### Locating the pressure that gives H4SeC7 (Pbca) a chosen volume per atom

The aim is to find the pressure at which the volume per atom of H4SeC7 (Pbca) reaches 9.51 Å³, to within 0.09 Å³. Calculations with rVV10 in the unnamed plane-wave code are used for this. Calculations are restricted to 0, 1, 2 and 4 GPa, with no values in between.

First run: 11.27 Å³ at 0 GPa.
2 GPa is chosen next because the value is too high and pressure lowers the volume per atom. It gives 10.13 Å³.
A straight line through the last two runs reaches the target at about 3.1 GPa. The nearest available setting is 4 GPa, which gives 9.52 Å³.
That meets the target of 9.51 Å³ within the tolerance, and the search stops after three runs.